### Screening crystals that contain copper for a target Fermi velocity

Target: a Fermi velocity of 9.8 ×10⁵ m/s, within 0.4 ×10⁵ m/s. Candidates: 12 crystals that contain copper. Method: LDA in FLEUR MaX-R8.1, one candidate per run. The crystal structures were relaxed with PBE+D3(BJ) beforehand.

We already know the mean atomic mass of all candidates. The table shows it.

```
candidate  structure  mean atomic mass (u)
InCuO2          P4mm                 52.59
CuSe       rock salt                 71.26
CuS           P4/nmm                 47.80
Al2Cu         I4/mmm                 39.17
CuCl2           R-3m                 44.82
ScCuAsCl         R3m                 54.72
CuBi2         I4/mmm                160.50
AlCuBrN          R3m                 46.11
In2Cu         I4/mmm                 97.73
CuCl2         P4/mmm                 44.82
CuCl2       fluorite                 44.82
AlCuO2        P4/mmm                 30.63
```

This trend holds for crystals that contain copper in earlier results: a higher mean atomic mass mostly means a higher Fermi velocity. It guides the next choice.

1. For InCuO2, the first candidate, the Fermi velocity is 5.6 ×10⁵ m/s.
2. Since this is too low, a crystal with a higher mean atomic mass is taken next: In2Cu, with a mean atomic mass of 97.73 u, which gives 12.2 ×10⁵ m/s.
3. A straight line gives about 81.32 u for the mean atomic mass. Among the remaining crystals, CuSe (71.26 u) is nearest. The result is 8.5 ×10⁵ m/s.

The search found no matching crystal. Judging by the results and the guiding rule, the wanted mean atomic mass lies between 71.26 u and 97.73 u. The untried candidates all fall outside these limits. Of the computed crystals, CuSe came nearest, at 8.5 ×10⁵ m/s.